**Tuning of Ru (hcp) toward a target uniaxial stress by means of the strain along [11-20] under uniaxial stress**

The aim is to identify the strain along [11-20] under uniaxial stress for which the uniaxial stress of Ru (hcp) equals 5.0 GPa to within 0.6 GPa. This is addressed by calculations with tblite 0.8.0 at the GFN1-xTB level. Only the settings -1.5, -0.75, +0.75 and +1.5 % could be sampled in the runs.

At +0.75 %, a value of 2.6 GPa is obtained.

It is known that more stretching needs more tensile stress. With the value so far too low, +1.5 % was therefore calculated next, giving 5.0 GPa.

Since the deviation from 5.0 GPa is within the tolerance, this setting was accepted and the search was terminated after two runs.